### Finding the right pressure for the volume per atom of BeS (zinc blende)

For BeS (zinc blende), we want a volume per atom of 12.763 Å³ (within 0.050 Å³) and ask which pressure gives it. Calculations with PET-OMAD-S+D3(BJ) in UPET 0.3.1 were used to find out. Our choice was restricted to the settings we could actually run, which were 0, 3, 6 and 9 GPa.

We started at 0 GPa and got 13.772 Å³. Since pressure lowers the volume per atom and our value was too high, it made sense to try 6 GPa next. That run gave 13.035 Å³. A straight line through the last two runs reaches the target at about 8.2 GPa. The nearest setting we can use is 9 GPa, and it gives 12.731 Å³. That is within the tolerance, so the search stops here.